Finding the number of layers at which CdH2O2 (P-3m1) reaches a target minimum direct gap

Calculations with HSE06@PBE in GPAW are used to find the number of layers that brings the minimum direct gap of CdH2O2 (P-3m1) to 3.564 eV, within 0.020 eV. All structures used here had first been relaxed with r2SCAN+D3(BJ). Calculations can be done at 1, 2, 3 and 4 layers and at no other setting.

Starting at 2 layers, the result is 3.664 eV. The value is too high. Since a single run does not show the direction, a second one follows at 4 layers and gives 3.511 eV.

The target lies between the results at 2 layers and 4 layers, so the next run is at 3 layers, between them. It gives 3.563 eV. The result lies close enough to 3.564 eV, so the search stops after three runs.

The table below lists every run described above, in the order in which it was made.

```
layers	minimum direct gap (eV)
2	3.664
4	3.511
3	3.563
```